## Search among crystals of two elements for a target density

For 12 crystals of two elements, the question is which one has a density of 5.3 g/cm³ within 0.2 g/cm³. Runs use RPBE+D3 with GPAW, one crystal at a time.

Known values of mean atomic mass for all candidates:

| candidate | structure | mean atomic mass (u) |
|---|---|---|
| SiC | P6_3mc | 20 |
| TiO2 | P4_2/mnm | 27 |
| SiC | wurtzite | 20 |
| SnO2 | rutile | 50 |
| CdSe | wurtzite | 96 |
| GaP | wurtzite | 50 |
| ZnO | wurtzite | 41 |
| TiAu | WC type | 122 |
| MoTe2 | P6_3/mmc | 117 |
| SnSe2 | CdI2 type | 92 |
| MoSe2 | P6_3/mmc | 85 |
| TiAs | P6_3/mmc | 61 |

Among crystals of two elements, a higher mean atomic mass has mostly gone with a higher density in earlier results. The choice of the next candidate relies on this, within crystals of two elements only.

1. First candidate: TiAu, giving 11.8 g/cm³.
2. Too high: the search moves to a lower mean atomic mass, choosing SiC (P6_3mc) (20 u). The result is 3.2 g/cm³.
3. A straight line through the last two results puts the target at a mean atomic mass of about 45 u. ZnO comes nearest among those left (41 u) and gives 5.4 g/cm³.

With this result the crystal meets the target of 5.3 g/cm³, after three runs in all.